At which biaxial strain in the (0001) plane does the birefringence of ZnS (R3m) reach -0.004, within 0.002? Calculations with r2SCAN in the unnamed plane-wave code are used to find out. The available settings are limited to -0.8, 0, +0.8 and +1.6 %.

First up is -0.8 %, giving 0.031. Run one used an extreme setting, and its value was too high. That leaves settings on one side only, and +0.8 % comes next, giving 0.006. Using a straight line through the two latest runs, the estimate is about +1.44 %. The nearest setting available is +1.6 %. Result: -0.004. This result is within tolerance, and the search is done.